At what biaxial strain in the (001) plane does the band gap of Ga5As4P (I-4) come to 0.21 eV, within 0.01 eV? To answer this, we carried out PBE calculations with Quantum ESPRESSO. The setting can take only the values -1.5, -0.75, 0, +0.75 and +1.5 %, and no other values were available for the calculations.

Starting at 0 %, we obtain 0.42 eV. Because the value is too high and one run gives no direction, we made a second run at -1.5 %. This yields 0.50 eV. The last step went in the wrong direction, so the next run is on the other side, at +0.75 %. It gives 0.32 eV. Fitting a straight line to the last two points gives an estimate of about +2.12 %. The next run is at the nearest available setting, +1.5 %, and gives 0.21 eV. This value is close enough to the target of 0.21 eV, and no further runs are needed.